This search looks for the biaxial strain in the (0001) plane that gives MgHgSe2 (R3m) an in-plane stress of −0.6 GPa, within 0.1 GPa. All runs use PBE in Quantum ESPRESSO 7.5. Runs can only be done at the following settings: -1.6, -0.8, +0.8 and +1.6 %.

Our first run is at +1.6 %, with a result of 1.3 GPa.

Running −0.8 % next gives −0.6 GPa. The choice of side comes from the fact that more stretching needs more tensile stress, and the value before it was too high. With that, the result is inside the tolerance and no further runs are needed.